Selecting a crystal from crystals of space group P4/mmm by its maximum zone-centre phonon frequency without LO shift

Among 9 crystals of space group P4/mmm, I look for one whose maximum zone-centre phonon frequency without LO shift is 764 cm⁻¹ within 30 cm⁻¹. Each candidate gets its own MACE-MPA-0 calculation in MACE 0.3.16. Earlier calculations provide the volume per atom for all candidates, as follows.

\begin{tabular}{lr}
\hline
candidate & volume per atom (Å³) \\
\hline
Ce2AlRuO6 & 11.6 \\
Cs2InAuI6 & 43.9 \\
RbRu2BiO6 & 12.8 \\
GaAgTeSe & 23.5 \\
Ba3Zr2TiO9 & 14.7 \\
Yb2TiSnO6 & 12.2 \\
Co2AgMo & 13.5 \\
Hf2MnNi & 15.9 \\
CoNi2Cu4Pt & 12.1 \\
\hline
\end{tabular}

Earlier results for crystals of space group P4/mmm show that those with a larger volume per atom mostly have a smaller value of maximum zone-centre phonon frequency without LO shift. I use this to choose the next candidate. I start with RbRu2BiO6, which gives 700 cm⁻¹. Too low, so I move to a smaller volume per atom and pick Ce2AlRuO6 (11.6 Å³). The result is 800 cm⁻¹. That is too high, so I take a crystal with a larger volume per atom next: Yb2TiSnO6, whose volume per atom is 12.2 Å³. It gives 794 cm⁻¹. This crystal meets the target, and I end the search.